Selecting among crystals that contain palladium by density

The goal is a density of 9.6 g/cm³, within 0.3 g/cm³, and the candidates are 11 crystals that contain palladium. Calculations with PBEsol in VASP are done for one candidate at a time.

For each candidate, the mean atomic mass is already known and is given in the following table.

```
candidate  structure  mean atomic mass (u)
PdS         P4_2/mmc                  69.2
MnCoNiPd        P4mm                  69.7
Nb2Pd         P4/nmm                  97.4
Nd2PdO4       I4/mmm                  65.6
Ga2PdPt       P4/mmm                 110.2
PdPtSn2        P-3m1                 134.7
CoNiPdSi6       Imm2                  43.6
Pd5Pt3W4          C2                 154.4
MnCoPd6       P4/mmm                  94.0
Ni2Pd      CdI2 type                  74.6
AuPdSn        I4/mmm                 140.7
```

The selection is guided by a trend seen in earlier results for crystals that contain palladium: a higher mean atomic mass mostly comes with a higher density.

The first candidate is MnCoPd6, and its density comes out at 11.1 g/cm³. Since the value is too high, the next choice is Ni2Pd, with a lower mean atomic mass of 74.6 u. The result is 10.3 g/cm³. A linear estimate puts the target at a mean atomic mass of about 57.6 u. Of the remaining crystals, Nd2PdO4 comes closest with 65.6 u, and its calculation gives 8.2 g/cm³. A linear estimate from the last two results places the target near a mean atomic mass of 71.6 u. The closest remaining candidate is MnCoNiPd (69.7 u), which gives 9.4 g/cm³. This crystal meets the requirement, and the search ends here.